# Finding the biaxial strain in the (001) plane that gives BaZrHfPbO6 (Pmmm) a target density

The task is to find the biaxial strain in the (001) plane that gives BaZrHfPbO6 (Pmmm) a density of 7.691 g/cm³, to within 0.020 g/cm³. The runs use PET-OMat-S in UPET. Calculations are available only at the following settings: -1.5, 0, +1.5 and +3 %.

A first calculation at 0 % yields 7.990 g/cm³. So far the result is too high. It is known that stretching a crystal usually lowers its density. The search therefore continues with +1.5 % and obtains 7.841 g/cm³. From the last two runs, a linear estimate gives about +3.0 %. The closest available setting, +3 %, yields 7.695 g/cm³. That falls within the tolerance, which ends the search. It took three runs in total.